Picking a crystal from crystals of space group Imma that contain oxygen by its mean nearest-neighbour distance

Among 13 crystals of space group Imma that contain oxygen, the search looks for one whose mean nearest-neighbour distance comes to 1.894 Å, give or take 0.010 Å, calculating candidates one by one with CHGNet 0.3.0 in the chgnet package. The mean atomic mass of all candidates is already available and is shown below.

| candidate | mean atomic mass (u) |
|---|---|
| SrTiO3 | 37 |
| Y2BiSbO7 | 56 |
| SrZrO3 | 45 |
| SrNbO3 | 46 |
| ZnFeNiO4 | 35 |
| SrHfO3 | 63 |
| LaTiNO2 | 47 |
| Co2RuO4 | 40 |
| CdTiO3 | 42 |
| NiCuO4 | 31 |
| SrRuO3 | 47 |
| SiO2 | 20 |
| MgTiO3 | 24 |

Earlier results for crystals of space group Imma that contain oxygen offer a useful guide: among them, a higher mean atomic mass mostly goes with a larger mean nearest-neighbour distance. That pattern shapes the choice of which candidate to try. The calculation begins with SrZrO3 and returns 2.203 Å. Being too high, the result points towards a lower mean atomic mass, so SiO2 is tried next. Its mean atomic mass is 20 u, and it yields 1.617 Å. Drawing a straight line through the two latest results suggests a mean atomic mass of roughly 32 u. The nearest remaining candidate is NiCuO4, at 31 u, which yields 1.894 Å. The result sits close enough to the target to settle the matter, and the search ends with this crystal after three runs.